## Matching a required minimum direct gap within crystals of space group R-3m

The search covers 10 crystals of space group R-3m. Minimum direct gap is calculated successively with r2SCAN+D3(BJ) in VASP until a value within 0.090 eV of 0.673 eV is found.

Table: mean nearest-neighbour distance per candidate, from earlier calculations.

```
candidate,mean nearest-neighbour distance (Å)
MgCdS2,2.63
P2Te2Se,2.70
Bi2Te2Se,3.05
In2Se3,2.70
Bi2TeSe2,2.94
LiAlO2,1.95
ZrNCl,2.34
Sb2Te2Se,2.98
Sb2Se3,2.83
As2Te2Se,2.80
```

Earlier results for crystals of space group R-3m show that those with a larger mean nearest-neighbour distance mostly have a smaller minimum direct gap. This guides the choice of candidates. The search starts with Bi2Te2Se, which gives 0.522 eV. Since the value is below the target, Sb2Te2Se is chosen for its smaller mean nearest-neighbour distance (2.98 Å). Result: 0.176 eV. The result for Sb2Te2Se moved away from the target, contrary to the rule of thumb. Mean nearest-neighbour distance is therefore not the only factor. Since the value is below the target, Sb2Se3 is chosen for its smaller mean nearest-neighbour distance (2.83 Å). Result: 0.148 eV. Sb2Se3 does not follow the rule of thumb: its result lies further from the target. Mean nearest-neighbour distance alone does not determine the outcome. Since the value is below the target, As2Te2Se is chosen for its smaller mean nearest-neighbour distance (2.80 Å). Result: 0.652 eV. Search complete: this crystal meets 0.673 eV.